This section describes a search for the biaxial strain in the (001) plane at which the calculated volume per atom of CaPd2P2 (I4/mmm) equals 17.334 Å³ within 0.030 Å³. All runs used PET-OMat-S as implemented in UPET. Runs are available at 0, +1, +2 and +3 % and at no other settings.

The initial setting of 0 % results in 16.981 Å³.

Because stretching a crystal usually gives it more volume, a result that is too low points towards +1 %. The calculation at that setting gives 17.146 Å³.

From the last two runs, a linear estimate puts the target at approximately +2.1 %. At +2 %, the closest available setting, the value is 17.325 Å³.

This lies within the tolerance, and the search ends here.